## A scan over the biaxial strain in the (100) plane to reach a wanted minimum direct gap for Rb2AgSb (Cmcm)

For Rb2AgSb (Cmcm), we look for the biaxial strain in the (100) plane at which the minimum direct gap comes to 1.088 eV within 0.006 eV. All runs use LDA and are done in SIESTA 5.4.2. Before these calculations, all structures had been relaxed with PBEsol. Runs can be done at -0.8, 0, +0.8 and +1.6 %, but not at any setting in between or beyond.

The search begins at 0 %, with a result of 1.171 eV. That is too high, and one run does not show which way to go, so a second run is made at +0.8 %. It gives 1.129 eV. A straight line through the last two runs reaches the target at about +1.58 %. The nearest available setting is +1.6 %, which gives 1.086 eV. This result is close enough, so no further runs are needed.